**Among sheets that contain tellurium: a crystal with a target interlayer binding energy**

Here, 12 sheets that contain tellurium are candidates. One of them should have an interlayer binding energy of 0.392 J/m², within 0.008 J/m². The candidates are calculated one by one with PBE+D3(BJ), using VASP. Earlier calculations give the following values of layer spacing for the candidates.

```
candidate                           form  layer spacing (Å)
BiSbTe2S            parallel, Te over Sb             10.021
SnTeSe           turned 180°, Te over Te              5.981
Bi2TeSe2            parallel, Se over Se             10.824
ScSbTeSe2           parallel, Te over Sb              9.821
InSbTeSe2           parallel, Te over In              9.676
WTeS                 parallel, S over Te              7.094
ScSbTe2Se           parallel, Se over Te             10.628
VTe2       parallel, Te over a deeper Te              6.503
In2Te3              parallel, Te over Te             10.767
GaTe                parallel, Te over Ga              8.286
HfTeSe           turned 180°, Te over Te              6.472
MoTe2               parallel, Te over Te              7.635
```

For sheets that contain tellurium, earlier results indicate that a larger layer spacing mostly goes with a lower interlayer binding energy. The candidates are chosen with this in mind. For SnTeSe, taken first, an interlayer binding energy of 0.432 J/m² is found. This is too high. So a crystal with a larger layer spacing is taken next: VTe2, with 6.503 Å. It gives 0.583 J/m². The result for VTe2 does not follow the rule of thumb. It is further from the target. More than the layer spacing must matter. The search continues. A larger layer spacing should bring the value down, so we try ScSbTeSe2 (9.821 Å) and find 0.382 J/m². By a linear estimate, a layer spacing of about 9.656 Å is needed. The closest remaining candidate is InSbTeSe2 (9.676 Å). The result is 0.382 J/m². This is too low. So a crystal with a smaller layer spacing is taken next: GaTe, with 8.286 Å. It gives 0.308 J/m². For GaTe, the value moved the wrong way. The layer spacing is therefore not the only factor. The search goes on. As the result is too low, WTeS was taken next because of its smaller layer spacing, 7.094 Å, and it gives 0.392 J/m². This crystal is accordingly the one looked for, and no further crystals are examined.